### Biaxial strain in the (100) plane as a route to a target mean nearest-neighbour distance in WMoN2 (Pmm2)

Calculations with PBE in the unnamed plane-wave code are used to find the biaxial strain in the (100) plane at which WMoN2 (Pmm2) has a mean nearest-neighbour distance of 2.1668 Å. A deviation of up to 0.0020 Å is accepted. The search is limited to the settings -3, -2, -1 and 0 %, since runs are possible there and nowhere else.

The first run, at -3 %, gives 2.1432 Å.

So far the result is too low. It is known that stretching a crystal usually moves its atoms apart. This points to -1 % as the next setting, which gives 2.1656 Å. That lies within the tolerance around the target of 2.1668 Å. The search stops here.